Using PET-OMat-S in UPET 0.3.1, we look for the biaxial strain in the (001) plane that brings the mean nearest-neighbour distance of CsGaRe2O6 (P4/mmm) to 1.9998 Å, within 0.0005 Å. You may choose only among -3, -2, -1 and 0 %, since no other settings can be run.

As a starting point, we take 0 %. The result is 2.0037 Å.

We know that stretching a crystal usually moves its atoms apart. With the current value too high, this points to -2 % as the next setting, which gives 1.9970 Å.

The last two runs define a straight line, which crosses the target at about -1.2 %. At -1 %, the nearest available setting, the result is 1.9996 Å.

That is close enough to 1.9998 Å, and no further runs are needed.